Which of 14 point defects in crystals that contain niobium has a defect formation energy of 5.63 eV, within 0.50 eV? Runs with PBEsol in VASP test one candidate at a time. The candidates and their maximum shift of a host atom, as known from earlier calculations, are as follows.

| candidate | crystal structure | defect | max. shift of a host atom (Å) |
|---|---|---|---|
| TaNbAl6 | C2/m | Al vacancy (next to 8 Al, 2 Nb and 2 Ta), cell of 23 atoms | 0.07 |
| BaSrNb2O6 | P4/mmm | H interstitial, cell of 31 atoms | 0.53 |
| NbSiC2 | R3m | C vacancy (next to 3 Nb and 1 Si), cell of 27 atoms | 0.17 |
| TaNbN2 | P-6 | Ta-on-Nb antisite (site 3 of 3), cell of 36 atoms | 0.01 |
| NbReSi | P-62m | Re vacancy, cell of 26 atoms | 0.37 |
| Li2NbBiO6 | R-3 | Nb vacancy, cell of 39 atoms | 1.09 |
| NbAl2Ru3 | Cmmm | Ru-on-Nb antisite, cell of 24 atoms | 0.07 |
| KNbO3 | Amm2 | Nb vacancy, −1% biaxial strain in the (100) plane, cell of 29 atoms | 1.55 |
| ZrNbN2 | P-6m2 | N interstitial, cell of 37 atoms | 0.65 |
| Hf2NbN3 | Immm | H interstitial, cell of 31 atoms | 0.10 |
| NbO2 | I4_1/a | O interstitial, cell of 25 atoms | 1.16 |
| Nb4GaSe8 | F-43m | Ga interstitial, cell of 27 atoms | 0.29 |
| ScNbSi2O8 | I-4m2 | Si vacancy (site 2 of 2), cell of 35 atoms | 0.62 |
| TaNbCN | P3m1 | Ta-on-Nb antisite, cell of 36 atoms | 0.07 |

The choice uses a trend seen before in point defects in crystals that contain niobium. Crystals of this kind with a larger maximum shift of a host atom mostly have a higher defect formation energy.

Start with the Re vacancy in NbReSi. The run gives 0.85 eV.

The last result is too low, so the search moves to a larger maximum shift of a host atom. The N interstitial in ZrNbN2 (0.65 Å) gives 3.35 eV.

A straight line through the last two results puts the target at a maximum shift of a host atom of about 0.91 Å. Of the candidates left, the Nb vacancy in Li2NbBiO6 comes nearest with 1.09 Å, and it gives 17.83 eV.

Result: no match found. The target was 5.63 eV. The search rule and the completed runs place the expected maximum shift of a host atom between 0.65 Å and 1.09 Å. None of the remaining candidates falls in that interval. Closest value: 3.35 eV, for the N interstitial in ZrNbN2.